For TiWSiC (R3m), the biaxial strain in the (0001) plane is sought at which the strain normal to the plane equals −1.3 %, within 0.3 %. Calculations with PBEsol, carried out in VASP, provide the answer. Calculations can be performed only at the following settings: -2.4, -1.2, +1.2 and +2.4 %.

The first run, at −1.2 %, gives 1.4 %. At this stage the result is too high. It is known that a crystal that is stretched in a plane usually gets thinner across it, and the search therefore moves to +1.2 %, where the value is −1.4 %. The deviation from the target is within the tolerance, and the search ends here. If one interpolates between the runs, the setting for exactly −1.3 % is about +1.11 %.